**Selecting from crystals that contain potassium by band gap**

The task is to find, among 17 crystals that contain potassium, a crystal with a band gap of 0.97 eV within 0.20 eV. We use PW91 in GPAW 26.7.0 and treat the candidates one by one. A relaxation with PBEsol precedes these calculations and fixes the crystal structures.

We know the mean atomic mass of all candidates in advance, as the table below shows.

\begin{tabular}{lrr}
\hline
candidate & structure & mean atomic mass (u) \\
\hline
KLi4NbO5 & P-1 & 22 \\
KLiBi2O6 & R32 & 56 \\
K2NiO2 & I4/mmm & 34 \\
K2Li8TaNbO10 & P1 & 26 \\
KLaTi2O6 & Amm2 & 37 \\
KHf2BiO6 & Amm2 & 70 \\
K2LiTe3 & Cmcm & 78 \\
KMgF3 & cubic perovskite & 24 \\
KCu6AgO4 & R-3m & 49 \\
KLaHf2O6 & Amm2 & 63 \\
K3SbO4 & P2/c & 38 \\
KCu3O2 & R-3m & 44 \\
KScTi2O6 & Pmm2 & 28 \\
CsKCa2P2 & Pmmm & 52 \\
KLi4TaO5 & P-1 & 30 \\
CsKCa2Sb2 & Pmmm & 83 \\
KTa3O8 & Pmmn & 59 \\
\hline
\end{tabular}

The choice of the next candidate follows a trend seen in earlier results for crystals that contain potassium: a higher mean atomic mass mostly comes with a smaller band gap.

We take KLi4NbO5 first and obtain a band gap of 4.05 eV.

Too high a value calls for a higher mean atomic mass. With 52 u, CsKCa2P2 fits, and its calculation yields 0.00 eV.

Drawing a straight line through the two latest results, we expect the target at a mean atomic mass of roughly 45 u. KCu3O2, with 44 u, lies nearest among the rest. It yields 1.34 eV.

A linear estimate from the last two results places the target near a mean atomic mass of 46 u. We take KCu6AgO4, the closest of those left at 49 u, and obtain 1.09 eV.

The crystal therefore satisfies the condition, and the search stops here.